What share of Nb replaced by Ti gives ZrNb3B8 (P6/mmm) the lattice parameter a we are after

We set out to find which share of Nb replaced by Ti gives ZrNb3B8 (P6/mmm) a lattice parameter a of 6.183 Å, within 0.006 Å, by calculating with PET-OMat-S in UPET 0.3.1. Only certain settings are open to the calculations here, namely 0, 33.3, 66.7 and 100 %.

At 0 %, the starting point, the result is 6.258 Å.

The search began at an extreme setting, and the result came out too high. That leaves settings on one side only. Trying 66.7 % next gives 6.182 Å.

This falls within the tolerance of the target, and the search ends after two runs.

Exactly 6.183 Å would come at roughly 65.8 %, to judge by interpolating between the runs.